To find a density of states near the Fermi level of 0.207 states/eV per atom within 0.010 states/eV per atom among 10 crystals of the NiAs type that contain antimony, we calculated the candidates one at a time with PBEsol in VASP 6.6.1. From earlier calculations, the candidates have the following values of volume per atom:

| candidate | volume per atom (Å³) |
|---|---|
| SbI | 29.47 |
| SbTe | 29.43 |
| PtSb | 20.56 |
| CoSb | 16.20 |
| FeSb | 16.71 |
| YSb | 29.56 |
| AgSb | 22.93 |
| GaSb | 23.22 |
| CrSb | 19.32 |
| MnSb | 18.74 |

In earlier results for crystals of the NiAs type that contain antimony, the ones with a larger volume per atom have mostly had a lower density of states near the Fermi level. We use this to pick the next candidate.

1. First up is SbTe. Its density of states near the Fermi level comes out at 0.531 states/eV per atom.
2. The result is above the target, so the next candidate should have a larger volume per atom. YSb, with 29.56 Å³, comes out at 0.207 states/eV per atom.

So this is the crystal we were looking for.